At which share of Se replaced by S does the longitudinal speed of sound of Ga2AgAsSe2 (I-4m2) reach 3.95 km/s, within 0.03 km/s? Calculations with PET-OMat-S in UPET are used to answer this question. Within this study, a crystal can be computed at 0, 25, 50, 75 and 100 % only.

The search begins at 100 %, where the result is 4.47 km/s.

Since the first run already used an extreme setting and its result came out too high, there was no choice about the direction of the next step. That step was 50 %, with a result of 4.17 km/s.

On a linear estimate from the last two runs, the target lies near 13 %. The nearest setting on offer is 25 %, with a result of 4.05 km/s.

Drawing a straight line through the last two points places the target near 4 %. The run is made at 0 %, the nearest possible setting, and returns 3.96 km/s.

The result falls within the tolerance, which concludes the search.

For reference, all of the runs discussed so far are collected in the following table, in the sequence in which they were made.

```
share replaced (%)  longitudinal speed of sound (km/s)
100                                               4.47
50                                                4.17
25                                                4.05
0                                                 3.96
```